The task is to identify which of 12 elemental crystals has a longitudinal speed of sound of 3.966 km/s within 0.200 km/s. Candidates are calculated one after another with LDA, using the unnamed plane-wave code.

For each candidate, the volume per atom has been obtained in earlier calculations. These values are collected in the table below.

```
candidate  structure  volume per atom (Å³)
Ni               fcc                  10.0
S             P3_221                  21.1
Al               hcp                  15.9
Rh               fcc                  13.2
Pt               fcc                  14.8
Al          P6_3/mmc                  15.9
Pd               fcc                  14.2
Al               fcc                  15.8
Fe               fcc                   9.6
Se            P3_121                  23.0
Si           diamond                  19.7
Se            P3_221                  23.0
```

The choice of the next candidate was guided by earlier results for elemental crystals, according to which the longitudinal speed of sound mostly falls as the volume per atom rises. The calculation for Se (P3_121), chosen as the first candidate, gives 3.529 km/s. A crystal with a smaller volume per atom is required because the result lies below the target. S, with a volume per atom of 21.1 Å³, is calculated next and gives 3.871 km/s. As this value lies within the tolerance of the target, the search among the crystals was concluded with this candidate.